## The density of states at the Fermi level across crystals of space group P4/mmm and a match to the target

My goal was to find, among 10 crystals of space group P4/mmm, one whose density of states at the Fermi level comes to 0.166 states/eV per atom within 0.030 states/eV per atom. I ran PBEsol calculations in FLEUR MaX-R8.1 for one candidate at a time. I should mention that the geometries were relaxed beforehand with PBE. The table below gives the mean atomic mass of each candidate, known before the search.

| candidate | mean atomic mass (u) |
|---|---|
| Ba2TiNbO6 | 51.14 |
| FeCoPd2 | 81.90 |
| NaEuTl2 | 145.93 |
| CaCdO2 | 46.12 |
| IrMoO6 | 48.02 |
| BaSnSO2 | 64.02 |
| NaEuCd2 | 99.94 |
| CaCuO2 | 33.91 |
| NaEuZn2 | 76.43 |
| FeCoNi2 | 58.04 |

The choice was guided by earlier results on crystals of space group P4/mmm: those with a higher mean atomic mass mostly also have a higher density of states at the Fermi level.

For Ba2TiNbO6, my first calculation, I got 0.209 states/eV per atom. That was too high. I tried IrMoO6 next, with a mean atomic mass of 48.02 u, which is lower, and found 0.361 states/eV per atom. IrMoO6 went the wrong way, contrary to what I expected from its mean atomic mass. So mean atomic mass is only part of the picture, and I continued. As the value lies above the target, the search continued with CaCuO2, which has a lower mean atomic mass of 33.91 u and gives 0.178 states/eV per atom. So this is the crystal I was looking for, and I stopped after three runs.